# Selecting one of the crystals of four elements by its effective electron mass

Among 9 crystals of four elements, I looked for one with an effective electron mass of 0.23 mₑ within 0.02 mₑ, calculating the effective electron mass with MS2 in VASP 6.6.1 for one candidate at a time. The crystal structures were relaxed beforehand with LDA. Table 1 lists the minimum direct gap of each candidate, taken from earlier calculations.

```
candidate    structure  minimum direct gap (eV)
Ga3In2As3P2        R3m                      1.0
Cd2Hg2SeS3        Pmm2                      0.3
Sc2GaInO6        P-3m1                      2.6
Be2Cd2SeS3        Pmm2                      1.9
Cs2CdSe2O6        R-3m                      4.6
CsPbBr2Cl       P4/mmm                      1.5
Mg2Cd2SeS3        Pmm2                      2.2
BaHf2PbO6       P4/mmm                      3.9
Zn2Cd2SeS3        Pmm2                      1.6
```

Among crystals of four elements, a larger minimum direct gap has in earlier calculations mostly gone together with a larger effective electron mass, and I relied on this to choose the next candidate.

I began with Cd2Hg2SeS3 and found an effective electron mass of 0.05 mₑ.

The value falls short of the target. I therefore chose a candidate with a larger minimum direct gap, namely CsPbBr2Cl (1.5 eV), and obtained 0.19 mₑ.

A linear estimate from the last two results places the target near a minimum direct gap of 1.8 eV. The nearest remaining candidate is Be2Cd2SeS3, with 1.9 eV, which gave 0.24 mₑ.

This crystal is therefore the one I was looking for.